The question is which of 9 crystals of four elements has a Debye temperature of 243 K, within 8 K. The Debye temperature is calculated with SevenNet-0 in SevenNet, one candidate at a time.

Here are the mean nearest-neighbour distances of the candidates, taken from calculations done before:

```
candidate    structure  mean nearest-neighbour distance (Å)
TaNbAg2O6          R-3                                2.100
Al2Ga5SbAs6        R3m                                2.490
Al4SbPN2          P3m1                                2.145
Hf4TiCN4           R3m                                2.225
AlGaBiSb          Pmm2                                2.721
Al2Ga3InP6        P3m1                                2.393
Y4Ti3NiO12         P-1                                2.063
Ga3InAs2P2        Fmm2                                2.439
ZrNb2Mn8Al        P3m1                                2.505
```

Among crystals of four elements, a larger mean nearest-neighbour distance has mostly gone together with a lower Debye temperature in earlier results, and we can use that to pick candidates.

I started with TaNbAg2O6, which gives 379 K. To bring the value down, the next candidate needs a larger mean nearest-neighbour distance. That is Al2Ga3InP6, with 2.393 Å, which gives 338 K. Too high. A larger mean nearest-neighbour distance should help, so ZrNb2Mn8Al is next, with a mean nearest-neighbour distance of 2.505 Å, and it gives 276 K. That is too high, so the next candidate should have a larger mean nearest-neighbour distance: AlGaBiSb, with 2.721 Å. It gives 164 K. The search stops here with nothing found. Based on the runs so far and the rule used to pick candidates, the mean nearest-neighbour distance of the crystal we are looking for has to be between 2.505 Å and 2.721 Å. Of the candidates not yet tried, none lands inside that window. For reference, the best we saw was 276 K for ZrNb2Mn8Al.